Which of 11 crystals of two elements has a maximum zone-centre phonon frequency without LO shift of 796.04 cm⁻¹, to within 10.00 cm⁻¹? The maximum zone-centre phonon frequency without LO shift is calculated with PBE+D3(BJ) in GPAW 26.7.0, one candidate at a time. Earlier calculations give the mean nearest-neighbour distance of each candidate, as listed below.

<table>
<tr><th>candidate</th><th>mean nearest-neighbour distance (Å)</th></tr>
<tr><td>CuCl (P4/nmm)</td><td>2.390</td></tr>
<tr><td>NiBr2 (R-3m)</td><td>2.531</td></tr>
<tr><td>SiC (zinc blende)</td><td>1.887</td></tr>
<tr><td>HfCl4 (P2/c)</td><td>2.385</td></tr>
<tr><td>Ca2P (R-3m)</td><td>2.812</td></tr>
<tr><td>GaAs (wurtzite)</td><td>2.466</td></tr>
<tr><td>CdO (wurtzite)</td><td>2.198</td></tr>
<tr><td>GaN (zinc blende)</td><td>1.980</td></tr>
<tr><td>BeBr2 (Ibam)</td><td>2.194</td></tr>
<tr><td>GaAs (zinc blende)</td><td>2.469</td></tr>
<tr><td>GaP (zinc blende)</td><td>2.376</td></tr>
</table>

In earlier results for crystals of two elements, the maximum zone-centre phonon frequency without LO shift was mostly lower where the mean nearest-neighbour distance was larger. This rule, limited to crystals of two elements, informs the selection. The search starts with HfCl4, whose maximum zone-centre phonon frequency without LO shift comes out at 385.14 cm⁻¹. Below the target, so the search moves to a smaller mean nearest-neighbour distance. SiC, with 1.887 Å, gives 795.14 cm⁻¹. This is the crystal that was looked for, so the search ends here.